In this example we search for a value of the biaxial strain in the (10-10) plane. At that value, the volume per atom of CdPbSeS (R3m) should be 23.4 Å³, give or take 0.1 Å³. We use PBEsol in VASP for every run. Keep in mind that only a few settings are available. They are -2, -1, 0, +1 and +2 %.

At 0 %, the first calculation yields 23.9 Å³. The current value is too high. Here the physics helps, since stretching a crystal usually gives it more volume. The next setting is therefore -2 %. It gives 23.4 Å³. This value lies within the tolerance. The search ends after two runs.